# Pressure as a control on the lattice parameter c of ThLi2N2 (P-3)

Using PBEsol in VASP 6.6.1, we searched for the pressure giving a lattice parameter c of 5.3107 Å for ThLi2N2 (P-3), to within 0.0080 Å. Only the settings 0, 3, 6 and 9 GPa were accessible to the calculations.

Starting at 0 GPa, we obtained 5.4653 Å.

6 GPa came next and gave 5.3530 Å. It was chosen because the value had been too high and pressure usually shortens the lattice parameters.

A linear estimate from the last two runs put the target near 8.3 GPa, so we ran at 9 GPa, the closest setting available. It gave 5.3064 Å.

That result lay close enough to the target of 5.3107 Å, so no further runs were made.